Which of 13 crystals that contain indium has a band gap of 4.3 eV, within 0.2 eV? The band gap is calculated for one candidate at a time with HSE03 in VASP. The calculations use structures relaxed earlier with PBEsol.

Each candidate's mean atomic mass, known in advance, is given below.

```
candidate	mean atomic mass (u)
Al2GaInTe4 (I222)	94
InI3O9 (P6_3)	49
MnIn2SnTe4 (I-42m)	114
ZnGaInSe4 (I-4)	81
GaIn4As4P (I-4m2)	86
Al3InAs4 (Amm2)	62
GaInP2 (P3m1)	62
AlInSbAs (P3m1)	85
AlInB2O6 (R-3)	26
YAl2InN4 (Pmmm)	39
VInO4 (Cmcm)	38
Al2InAs2P (P3m1)	58
InBSb2 (P-4m2)	92
```

For crystals that contain indium, earlier results indicate that the band gap mostly falls as the mean atomic mass rises: a higher mean atomic mass usually means a smaller band gap. This informs the selection. Calculation begins with InBSb2, whose band gap is 0.0 eV. Too low, so the search turns to a lower mean atomic mass, choosing VInO4 (38 u), which gives 4.4 eV. It is thus the crystal sought, found after two runs.